At which biaxial strain in the (001) plane does the volume per atom of Pd2Pt2Si3Ge (Pm) reach 15.161 Å³, within 0.020 Å³? Calculations with PET-MAD-S 1.6 in UPET answer this. Only the settings -2.4, -1.6, -0.8 and 0 % are available for a run, and the search stays within them.

We start at -1.6 % and obtain 15.020 Å³.

At this point the value is too low. The next run uses -0.8 %, because stretching a crystal usually gives it more volume, and it gives 15.148 Å³.

The search ends here, since the result matches 15.161 Å³ within the tolerance.